## Searching crystals that contain scandium for a given effective electron mass

Goal: an effective electron mass of 0.520 mₑ, with a tolerance of 0.050 mₑ. Candidates: 13 crystals that contain scandium. Method: PBEsol in Quantum ESPRESSO 7.5, one crystal per run. The band gap of every candidate is known from earlier calculations and listed below.

| candidate | structure | band gap (eV) |
|---|---|---|
| YScIn2N4 | C2/m | 1.87 |
| ScAl2GaO6 | Pm | 3.43 |
| Sc2O3 | R-3c | 4.21 |
| CaSc2ZrO6 | P2_1/c | 3.25 |
| Sc3Al2GaN6 | Amm2 | 1.54 |
| Sc4ZnCdO8 | R3m | 3.26 |
| Y2Sc4AlGaN8 | P1 | 0.46 |
| ScGaCu2O4 | C2/m | 1.34 |
| Sc5InN6 | P2/m | 0.45 |
| MgSc2O4 | R3m | 2.93 |
| Y2Sc5InN8 | C222 | 0.40 |
| ScGa5N6 | R3 | 2.21 |
| Y3Sc2InN6 | Pm | 0.51 |

Among crystals that contain scandium, those with a larger band gap mostly have a larger effective electron mass, according to earlier results. The choice follows that. First up: Y3Sc2InN6. Result: 0.244 mₑ. Below target, so ScGaCu2O4 is chosen for its larger band gap of 1.34 eV. It yields 0.482 mₑ. That matches 0.520 mₑ within the tolerance, so this is the crystal.